The pressure at which RbCl (rock salt) reaches a chosen minimum direct gap

At which pressure does the minimum direct gap of RbCl (rock salt) reach 4.967 eV, within 0.020 eV? Calculations with PBE+D3(BJ) in CP2K answer this. Only the settings 0, 0.5, 1 and 2 GPa are available for the runs, so the answer has to be one of these.

A first run is made at 0 GPa, and it gives 4.887 eV. Next comes 1 GPa, which gives 5.059 eV. It is chosen because the first run, made at the extreme setting, gave a value that was too low, so only settings on the opposite side are left to try.

From a straight line through the two latest points, the target should be near 0.47 GPa. At 0.5 GPa, the nearest possible setting, we get 4.977 eV. This is within the tolerance of the target, so the search ends here.